To find which of 11 crystals that contain tin reaches a maximum zone-centre phonon frequency without LO shift of 124 cm⁻¹, to within 30 cm⁻¹, the candidates go through PBE calculations in VASP 6.6.1 one at a time.

From earlier calculations, the bulk modulus of each candidate is already known:

| candidate | structure | bulk modulus (GPa) |
|---|---|---|
| SnPb3O | Pm-3m | 53 |
| Sn3N4 | Fd-3m | 159 |
| Ba2SnPbO6 | P4/mmm | 108 |
| Ni2AgSn | Heusler | 134 |
| Si3Ge2SnN8 | Pm | 154 |
| ZnCdSn2O6 | R3 | 128 |
| MgSnN2 | I-42d | 121 |
| Sr2TiSnO6 | Fm-3m | 155 |
| SiGeSn2O8 | Cmmm | 204 |
| SiSn3O8 | R-3 | 212 |
| Ag3Sn | Cu3Au type | 79 |

Earlier results for crystals that contain tin show that those with a higher bulk modulus mostly have a higher maximum zone-centre phonon frequency without LO shift. This guides the choice of the next candidate.

The first candidate is Si3Ge2SnN8, with a maximum zone-centre phonon frequency without LO shift of 994 cm⁻¹. The result is too high. Aiming lower, we pick a candidate with a lower bulk modulus, namely SnPb3O with 53 GPa, and obtain 64 cm⁻¹. A straight line through the last two results puts the target at a bulk modulus of about 60 GPa. Of the crystals left, Ag3Sn comes nearest, at 79 GPa, and gives 135 cm⁻¹. This is the crystal the search was looking for, found after three runs.